**Biaxial strain in its plane required for a given maximum zone-centre phonon frequency without LO shift of HfSeS (single layer)**

Calculations with LDA in GPAW 26.7.0 determine which biaxial strain in its plane brings the maximum zone-centre phonon frequency without LO shift of HfSeS (single layer) to 321.4 cm⁻¹, within 0.7 cm⁻¹. Only the settings -1, -0.5, 0, +0.5 and +1 % are accessible to the calculations.

Starting point: +1 %, with a result of 307.9 cm⁻¹. Because the starting setting lies at the edge of the range and its result is too low, the remaining settings all lie on one side. Of these, +0.5 % is run next and yields 311.2 cm⁻¹. Fitting a straight line to the last two results puts the target near −1.05 %. The run is made at −1 %, the nearest available setting, and gives 321.1 cm⁻¹. This meets the target of 321.4 cm⁻¹ within the tolerance, and the search is complete after three runs.